At which biaxial strain in the (0001) plane does the in-plane stress of Mo4Se5S3 (P3m1) reach -3.30 GPa, within 0.40 GPa? We answer this with PBE+D3(BJ) calculations in GPAW 26.7.0. The choice is limited to -1.6, -0.8, +0.8 and +1.6 %, the only settings at which runs can be made.

Start with -1.6 %: the result is -4.17 GPa.

The value is too low. Since more stretching needs more tensile stress, the next setting to try is +0.8 %, which gives 1.83 GPa.

Now the target is enclosed by the runs at -1.6 % and +0.8 %. Between them we pick -0.8 %, which gives -2.06 GPa.

The target -3.30 GPa falls between the results of the neighbouring settings -1.6 % and -0.8 %. Both are outside the tolerance, so no setting succeeds. The nearest is -1.6 % with -4.17 GPa, and a line through both results crosses the target at roughly -1.27 %.